Finding a crystal with a set ionisation energy among films that contain oxygen

Aim: among 12 films that contain oxygen, find one with an ionisation energy of 6.455 eV (tolerance 0.100 eV). Each candidate is calculated in turn with rev-vdW-DF2, using VASP. The crystal structures used here come from relaxations done with PBEsol. Band gap for each candidate, from earlier calculations:

```
candidate       crystal structure                     film  band gap (eV)
Ga2O3(0001)                  R-3c                    9.0 Å           2.88
Ba2LaSbO6(010)               C2/m                   12.1 Å           1.77
MgPbO3(11-20)                 R3c                   10.8 Å           0.85
NbCuO3(11-20)                R-3c                   10.3 Å           0.92
Sr2TiSnO6(100)               I4/m                   11.2 Å           2.62
LuGaO3(001)                  C2/m                   17.9 Å           1.65
HfO2(100)                P4_2/nmc                    3.6 Å           3.82
SrCaPdO3(001)                   –  13 Å, Ca at the surface           0.49
HfTiO4(001)                  C2/m                   14.5 Å           2.92
Sr2PdO3(001)                    –  13 Å, Sr at the surface           0.33
MgZnO2(10-10)                R-3m                    5.2 Å           0.60
Al2O3(0001)                  R-3c                    6.5 Å           4.99
```

Within films that contain oxygen, earlier results suggest that a larger band gap mostly means a higher ionisation energy. Candidates picked with that in mind.

Started with MgZnO2(10-10). Its ionisation energy comes out at 4.235 eV. Too low, so next a crystal with a larger band gap: Ga2O3(0001) (band gap 2.88 eV), which gives 7.202 eV. Linear estimate from the last two results: target near a band gap of 2.31 eV. Closest remaining candidate is Sr2TiSnO6(100) (2.62 eV). Result: 6.505 eV. This crystal meets the target of 6.455 eV. Search ended after three runs.